Target: mean nearest-neighbour distance = 2.690 Å ± 0.020 Å. Candidates: 11 crystals of space group P4/mmm that contain selenium. Method: SevenNet-l3i5 in SevenNet 0.13.0, one candidate per run.

The mean atomic mass of each candidate, known beforehand, is given in the table.

| candidate | mean atomic mass (u) |
|---|---|
| Sn2Pb2TeSe2S | 121.2 |
| VPbSeO2 | 73.8 |
| SrCaSn2Se6 | 83.9 |
| Na4SeS | 33.8 |
| CaRuSeO2 | 50.4 |
| Hg4Te2SeS | 146.1 |
| LiInSe | 66.9 |
| Cd4Te2SeS | 102.0 |
| InAgSe | 100.6 |
| MnCrSe2 | 66.2 |
| Zn4Te2SeS | 78.5 |

The choice is guided by earlier results for crystals of space group P4/mmm that contain selenium, in which a higher mean atomic mass was mostly accompanied by a larger mean nearest-neighbour distance.

Run 1: Sn2Pb2TeSe2S, 2.996 Å. Too high. Next: SrCaSn2Se6, with a lower mean atomic mass (83.9 u). Result: 2.835 Å. A straight line through the last two results puts the target at a mean atomic mass of about 50.3 u. Of the crystals left, CaRuSeO2 comes nearest, with 50.4 u, and gives 2.256 Å. A linear estimate gives about 75.5 u for the mean atomic mass required. Among the candidates not yet calculated, VPbSeO2 is closest at 73.8 u. Its result is 2.265 Å. The result falls short of the target. The next candidate has a higher mean atomic mass: Zn4Te2SeS (78.5 u), giving 2.670 Å. This crystal is the one sought, and the search ends after five runs.